# The longitudinal speed of sound across crystals that contain magnesium and the search for a target value

The question: which of 9 crystals that contain magnesium has a longitudinal speed of sound of 5.429 km/s, within 0.100 km/s? The longitudinal speed of sound is calculated with MACE-MPA-0 in MACE 0.3.16, one candidate at a time. Each candidate's mean atomic mass is known in advance, as follows:

| candidate | structure | mean atomic mass (u) |
|---|---|---|
| MgScGaO4 | Imma | 29.00 |
| Mg2SnO4 | spinel | 33.05 |
| Mg3ZnGe2O8 | R-3m | 29.40 |
| Lu3MgO | Pm-3m | 113.04 |
| Mg2TaPt3 | P4/mmm | 135.80 |
| MgVO3 | Cmcm | 24.65 |
| Mg2ZnHgO4 | P4/mmm | 47.32 |
| LiMgOs2O6 | R32 | 50.77 |
| Mg3Zn2HgO6 | Cm | 41.69 |

Earlier results for crystals that contain magnesium show a trend. Those with a higher mean atomic mass mostly have a lower longitudinal speed of sound. We use this to guide the choice.

1. The first candidate is Mg2TaPt3. Its longitudinal speed of sound comes out as 4.181 km/s.
2. Below the target, so we move to a lower mean atomic mass. Lu3MgO (113.04 u) yields 3.866 km/s.
3. The rule of thumb does not hold for Lu3MgO. Its result moved away from the target. Clearly, the mean atomic mass is not the only factor. We are below the target. We pick a crystal with a lower mean atomic mass. That is Mg2ZnHgO4, with 47.32 u, and it gives 5.403 km/s.

This is the crystal we wanted. No further candidates are needed.